Using ABINIT at the PBE level, we searched for the biaxial strain in its plane giving Tl2O (single layer) an electron affinity of 3.478 eV, within 0.020 eV. We can carry out calculations at -3, -1.5, 0, +1.5 and +3 %, and at no other settings.

Starting at +1.5 %, we obtain 3.571 eV. The value is above the target. With only one point the direction is unclear, so a second run at 0 % was made, giving 3.675 eV. From the last two runs, a linear estimate gives roughly +2.8 %. The run at +3 %, the closest available, yields 3.471 eV. This is close enough to 3.478 eV, and the search ends after three runs.

The table below summarises each run in turn, in the order carried out.

```
strain (%),electron affinity (eV)
1.5,3.571
0,3.675
3,3.471
```